Which of 10 crystals that contain silicon reaches a density of 3.632 g/cm³, to within 0.200 g/cm³? Candidates are calculated in turn with RPBE in SIESTA 5.4.2.

The table gives the known mean atomic mass of every candidate.

```
candidate,structure,mean atomic mass (u)
HfSi2SnO8,Pmmm,40
MoSiC2,P-4m2,37
CaSi,Cmcm,34
SnSiO4,C222_1,35
Si3Sn,R3m,51
SiO2,I4_1/amd,20
NiSi,rock salt,43
NiIrSi,Amm2,93
SiO2,rutile,20
TiWSi,P-62m,87
```

Earlier results show a trend among crystals that contain silicon: the mean atomic mass and the density mostly rise together, so a higher mean atomic mass points to a higher density. The candidates are chosen accordingly. Calculation starts with MoSiC2, whose density comes out at 5.067 g/cm³. The next candidate, SiO2 (I4_1/amd), has a lower mean atomic mass of 20 u, chosen because the last result was too high. Its result is 3.696 g/cm³. With this result the crystal sought is found, and no further candidates are examined.